**Screening crystals of three elements for a target effective electron mass**

This section searches 12 crystals of three elements for one with an effective electron mass of 0.19 mₑ, within 0.02 mₑ, calculating one candidate at a time with LDA in SIESTA. Before these calculations, all structures had been relaxed with PBEsol. Known values of band gap, from earlier calculations, are collected in the table below for all candidates.

| candidate | structure | band gap (eV) |
|---|---|---|
| CsInS2 | I-42d | 1.881 |
| CdSnO3 | C2/m | 0.639 |
| Zr3Hf2O10 | C2/m | 3.339 |
| NaAgCl2 | P3m1 | 1.941 |
| GaBO3 | R-3c | 4.067 |
| AlIn2N3 | R3 | 0.783 |
| Cs6Cl4O | R-3c | 2.089 |
| GaAlN2 | Cm | 3.089 |
| Si2PbN4 | Pm | 0.878 |
| AlB3N4 | Pm | 2.587 |
| Rb3ZnCl5 | I4/mcm | 4.136 |
| MgZn3Te4 | P6_3mc | 1.460 |

In earlier results for crystals of three elements, those with a larger band gap were mostly the ones with a larger effective electron mass. This is used to pick the next candidate. Starting with NaAgCl2, the calculation gives 0.35 mₑ. The next candidate, Si2PbN4, has a smaller band gap (0.878 eV), as the last result was too high. It gives 0.37 mₑ. For Si2PbN4, the value moved the wrong way despite the band gap, which shows that the band gap does not decide everything. The search continues from here. With the value above the target, CdSnO3 is tried next for its smaller band gap of 0.639 eV. The result is 0.19 mₑ. The target of 0.19 mₑ is met within the tolerance by this crystal, and no further candidates are needed.